### Searching among crystals that contain titanium for a wanted bulk modulus

Our goal is a bulk modulus of 252.01 GPa, within 4.00 GPa, and the candidates are 11 crystals that contain titanium. Each is calculated separately with PET-OMAD-S using UPET 0.3.1. Earlier calculations give the formation energy of each candidate, and these values are listed in the table below.

\begin{tabular}{lrr}
\hline
candidate & structure & formation energy (eV/atom) \\
\hline
Hf2TiC2N & P3m1 & -1.328 \\
TiTa2Si6 & C222 & -0.614 \\
TiNbSi2Ge2 & F222 & -0.563 \\
TiNbAl12W2 & Pmmm & -0.279 \\
TiMoSi2 & P-6m2 & -0.434 \\
Zr2TiC3 & I4/mmm & -0.864 \\
Zr2Ti3N5 & C2/m & -1.918 \\
TiPtSiGe & Pmn2\_1 & -0.600 \\
Ti3WSi4 & Pmm2 & -0.475 \\
ZrTi2VN2 & Amm2 & -1.303 \\
ZrTiMo4N6 & P-3m1 & -0.932 \\
\hline
\end{tabular}

The choice of candidates is guided by what earlier results show for crystals that contain titanium, namely that those with a higher formation energy mostly have a lower bulk modulus. For the first candidate, Hf2TiC2N, the bulk modulus is found to be 239.44 GPa. That result is too low, so a crystal with a lower formation energy comes next: Zr2Ti3N5, whose formation energy is -1.918 eV/atom. It gives 249.31 GPa. This is within the tolerance around the target of 252.01 GPa, so the crystal sought has been found.